This search looks for a crystal with a band gap of 4.208 eV, within 0.060 eV, among 10 crystals of space group Imm2. The band gap is calculated with WC in FLEUR, one candidate at a time. The crystal structures were relaxed beforehand with PBEsol. The table below gives the known mean atomic mass of each candidate.

\begin{tabular}{lr}
\hline
candidate & mean atomic mass (u) \\
\hline
AlGaInAs3 & 72.72 \\
AlGaInP3 & 50.74 \\
AlGaInSb3 & 96.13 \\
Al3As2P & 43.63 \\
VNiCu & 57.73 \\
TiTaCo2Ru2 & 91.47 \\
TaCo2Ru2Mo & 99.48 \\
FeCoPt & 103.29 \\
CaHfAl2O6 & 36.85 \\
ZnCdCu2Ag2 & 86.77 \\
\hline
\end{tabular}

In earlier results for crystals of space group Imm2, the mean atomic mass and the band gap mostly move in opposite directions. Candidates with a higher mean atomic mass are therefore expected to have a smaller band gap. This guides the choice.

The first candidate is TiTaCo2Ru2. Its band gap comes out as 0.000 eV. The target is higher than this result. The next choice is CaHfAl2O6, whose mean atomic mass is lower, at 36.85 u. It gives 4.187 eV. This crystal is the one that was looked for. The search ends here.